Among 10 crystals that contain tellurium, one with a maximum zone-centre phonon frequency without LO shift of 138.0 cm⁻¹ is wanted, to within 10.0 cm⁻¹. The maximum zone-centre phonon frequency without LO shift is obtained for each candidate in turn with optPBE-vdW, using VASP 6.6.1.

For every candidate, the mean atomic mass is known in advance:

```
candidate           mean atomic mass (u)
SiSbTe3 (R-3)                     106.53
Ga2TeSe2 (R3m)                     85.00
Zn2AlAuTe4 (I-42m)                108.14
ZnBeTe2 (P3m1)                     82.40
Sc2TeSe2 (R3m)                     75.09
GeBi2Te4 (R-3m)                   143.00
Sn3TeSe5 (R3)                      97.62
Sn3Te2Se (P-3m1)                  115.05
Pb3Te2Se (P-3m1)                  159.30
NaAlTe2 (I-42d)                    76.29
```

Previous work on crystals that contain tellurium shows that a higher mean atomic mass usually goes with a lower maximum zone-centre phonon frequency without LO shift. Within crystals that contain tellurium, this serves as a guide when choosing which candidate to calculate.

1. The first calculation, for SiSbTe3, yields 471.9 cm⁻¹.
2. The result is above the target, which points to a crystal with a higher mean atomic mass. Pb3Te2Se, whose mean atomic mass is 159.30 u, gives 125.1 cm⁻¹.
3. Since the result falls short of the target, GeBi2Te4 is chosen next for its lower mean atomic mass of 143.00 u. Its value is 143.0 cm⁻¹.

This is the crystal sought, as its value is close enough to 138.0 cm⁻¹.